The target is a volume per atom of 23.19 Å³ for Sn3SeS5 (P3m1), within 0.01 Å³. The setting to vary is strain along [11-20] under uniaxial stress. Each run uses PBE+D3(BJ) in VASP. The settings at which a calculation may be performed are restricted to -1, 0, +1 and +2 %.

The search begins at 0 %. There the value is 23.02 Å³.

So far the result was too low. It is known that stretching a crystal usually gives it more volume. That pointed to +2 % as the next setting. The run gave 23.19 Å³.

The target is 23.19 Å³, and this is within the tolerance. We stop here.